## Elastic constant C12 among crystals of space group R3

Here the target is an elastic constant C12 of 123.1 GPa, within 1.0 GPa. There are 10 crystals of space group R3 to choose from. We work through them one at a time with MACE-MPA-0+D3(BJ) in MACE.

Below is the formation energy for each candidate. These values come from earlier calculations.

| candidate | formation energy (eV/atom) |
|---|---|
| LaGaIn2O6 | −2.306 |
| ScAl3O6 | −3.342 |
| Ga5BN6 | −0.617 |
| La2TiBiO6 | −2.953 |
| YGaIn2O6 | −2.328 |
| ScGaIn2O6 | −2.325 |
| YAl3O6 | −3.312 |
| ScBi3O6 | −1.992 |
| YSc2AlO6 | −3.589 |
| Mg2TiSnO6 | −2.732 |

For crystals of space group R3, earlier results link formation energy and elastic constant C12. Where the formation energy is higher, the elastic constant C12 is mostly lower. That steers the search.

1. We begin with YGaIn2O6. It gives 142.8 GPa.
2. That is too high. So we pick a crystal with a higher formation energy: ScBi3O6, whose formation energy is −1.992 eV/atom. It gives 123.3 GPa.

This crystal meets the target of 123.1 GPa. The search is complete.